The task is to find, among 14 crystals of space group C2, a crystal whose minimum direct gap is 2.23 eV to within 0.20 eV. Each candidate is calculated separately using VASP with HSE06. The starting point was a set of structures relaxed earlier with PBE.

For every candidate I already have the mean atomic mass, given in this table.

| candidate | mean atomic mass (u) |
|---|---|
| YScSi2O7 | 27 |
| BiSbSe3 | 114 |
| NaGaP2S7 | 34 |
| Al2Cu2Se3S | 56 |
| Hf2GeO6 | 58 |
| Cs2BiSbO4 | 83 |
| Al2Cu2TeSe3 | 68 |
| Si2CO6 | 18 |
| TiSi3O8 | 22 |
| BiSbTe3 | 143 |
| HfSi2O6 | 37 |
| Si3CO8 | 19 |
| HfSi3O8 | 33 |
| BiSbS3 | 85 |

To choose the next candidate, I relied on earlier results for crystals of space group C2: in these, a higher mean atomic mass mostly comes with a smaller minimum direct gap. First I calculated YScSi2O7, and the minimum direct gap is 6.69 eV. The value is above the target. I therefore chose BiSbS3, with its higher mean atomic mass of 85 u, and got 2.26 eV. With this result, I have found the crystal I was looking for, after two runs.